At which share of In replaced by Al does the band gap of InN (wurtzite) reach 1.26 eV, within 0.20 eV? Calculations with r2SCAN in GPAW answer this. Calculations can be done at 25, 50, 87.5 and 100 % and at no other setting.

At 25 %, the first run gives 0.94 eV. A value that is too low at the outermost setting leaves a single direction open. The search therefore continues with 87.5 % and obtains 3.78 eV. With the target between the values at 25 % and 87.5 %, the setting 50 % is chosen next. It gives 1.78 eV. The neighbouring settings 25 % and 50 % give results on either side of 1.26 eV, but neither lies within the tolerance. The closer of the two is 25 %, with 0.94 eV. A straight line between the two results reaches 1.26 eV at about 35 %.